Using Quantum ESPRESSO with PBEsol, we search for the biaxial strain in the (001) plane that brings the Young's modulus of B2SbAs (P-4m2) to 212 GPa within 1 GPa. No setting other than 0, +1.2, +2.4 and +3.6 % can be sampled.

The first run, at +2.4 %, gives 222 GPa. Too high, but a single point leaves the direction open, so a second run follows at +1.2 %. It yields 231 GPa. From a straight line through the last two runs, the target lies near +3.7 %. Running at the nearest setting, +3.6 %, yields 212 GPa. This lies within the tolerance, and the search ends after three runs.